### Finding the strain along [110] under uniaxial stress at which ZrSO (P4/nmm) reaches a target maximum zone-centre phonon frequency without LO shift

The task is to bring the maximum zone-centre phonon frequency without LO shift of ZrSO (P4/nmm) to 606 cm⁻¹, within 3 cm⁻¹, by changing the strain along [110] under uniaxial stress. Each run is a PBEsol calculation in the unnamed plane-wave code. The available settings are -3, -2, -1 and 0 %. Runs at any other setting are not possible.

We start at 0 %. The result is 567 cm⁻¹. The first setting lies at the end of the range. Its value is too low. So the search continues on the one side that is left, with -2 %. This gives 597 cm⁻¹. We draw a straight line through the last two results. It meets the target near -2.6 %. We run at -3 %, the closest setting, and get 614 cm⁻¹. The search ends without a match. The settings -3 % and -2 % are next to each other, and 606 cm⁻¹ lies between their results. Both miss the tolerance. -3 % comes closest, at 614 cm⁻¹. Linear interpolation between the two gives about -2.5 %.